Density of ZnSe (rock salt) as a function of pressure

This section finds the pressure giving ZnSe (rock salt) a density of 6.5 g/cm³, within 0.1 g/cm³, using MS-PBEl calculations in VASP. The permitted settings are 0, 2, 4 and 8 GPa. No other values can be requested.

Starting value: 6.3 g/cm³ at 0 GPa. 2 GPa is chosen next. The value so far is too low, and pressure raises the density. The run with 2 GPa gives 6.5 g/cm³. That lies within the tolerance, so no further runs are made.